For Si3N4 (P6_3/m), the share of Si replaced by Sn giving a lattice parameter a of 7.81 Å, with a tolerance of 0.06 Å, was searched for. The calculations were carried out at the MACE-MPA-0 level using MACE. For this search, computations are limited to the settings 0, 16.7, 50, 83.3 and 100 %.

The search was started at 100 %. The result was 8.94 Å. A value above the target was obtained in the first run, which used a setting at one end of the range. The search is therefore continued on the one remaining side, with 50 %. The result is 8.35 Å. A linear estimate from the two most recent runs gives about 4 %. Since 0 % is the nearest available setting, it was used. The result was 7.66 Å. A straight line through the last two runs reaches the target at about 11 %. The nearest available setting, 16.7 %, was used next and gave 7.83 Å. The target of 7.81 Å is thus met within the tolerance, and the search is ended after four runs.